The question is which of 13 crystals that contain arsenic has a volume per atom of 30.7 Å³, within 0.7 Å³. The volume per atom is calculated for one candidate at a time with PBE in CP2K. The mean atomic mass is already known for every candidate and is listed below.

```
candidate           mean atomic mass (u)
Al2In2Sb3As (Cmm2)                  90.5
BAs (rock salt)                     42.9
Ga2AsP (Cm)                         61.3
AlIn3As4 (P-43m)                    83.9
In4As3N (P-43m)                     87.3
RuAs4 (P2_1/c)                      80.2
NbAs (rock salt)                    83.9
Sb2AsP (P-4m2)                      87.4
LiZnAsO4 (I-4)                      30.2
Al4SbAs3 (Cm)                       56.8
TaAs (zinc blende)                 127.9
LaNi2As2 (I4/mmm)                   81.2
AlGa2In3As6 (P1)                    80.0
```

Earlier results for crystals that contain arsenic show that those with a higher mean atomic mass mostly have a larger volume per atom, which helps guide the choice of the next candidate. The first candidate is BAs, and its volume per atom comes out at 12.4 Å³. That is too low, so the next candidate should have a mean atomic mass that is higher: Al2In2Sb3As, with 90.5 u. It gives 31.6 Å³. A linear estimate from the last two results points to a mean atomic mass of roughly 88.3 u. The nearest remaining crystal is Sb2AsP (87.4 u), and its result is 30.3 Å³. Since this meets the target value 30.7 Å³, the search is finished.